Calculations with PBE in GPAW, made for one candidate at a time, are used to identify which of 9 films that contain oxygen has a maximum atomic spin moment of 1.3 μB, within 0.1 μB. Earlier calculations give the mean nearest-neighbour distance of each candidate, as listed below.

```
candidate       crystal structure                     film  mean nearest-neighbour distance (Å)
MoO2(100)                P4_2/mnm                    9.3 Å                                 1.96
TiTaO4(100)                 I-4m2                    5.9 Å                                 1.92
TaVO4(010)                   Cmmm                   13.5 Å                                 1.97
MnFeO2(001)              I4_1/amd                    6.7 Å                                 2.15
SrMnPbO4(001)                   –  12 Å, Pb at the surface                                 2.11
BaSrMnO4(001)                   –  12 Å, Ba at the surface                                 2.13
Zn3NiO4(10-10)                  –  11 Å, Ni at the surface                                 1.94
Sr2MnO4(001)                    –  12 Å, Sr at the surface                                 2.11
SrCdFeO4(001)                   –  12 Å, Cd at the surface                                 2.08
```

For films that contain oxygen, earlier results indicate that the maximum atomic spin moment is mostly larger where the mean nearest-neighbour distance is larger. This trend guides the choice.

As a starting point, SrCdFeO4(001) is calculated, giving a maximum atomic spin moment of 2.7 μB. This is too high, so a crystal with a smaller mean nearest-neighbour distance comes next: Zn3NiO4(10-10), whose mean nearest-neighbour distance is 1.94 Å. It gives 1.5 μB. From a straight line through the two latest points, a mean nearest-neighbour distance of about 1.92 Å is expected to meet the target. Next comes TiTaO4(100), whose mean nearest-neighbour distance of 1.92 Å is the closest available, with a result of 0.1 μB. The search ended without a match. Based on the results gathered and the rule that guided the search, the wanted crystal was expected to have a mean nearest-neighbour distance between 1.92 Å and 1.94 Å, yet none of the untried candidates fell within that range. The closest result was that of Zn3NiO4(10-10), at 1.5 μB.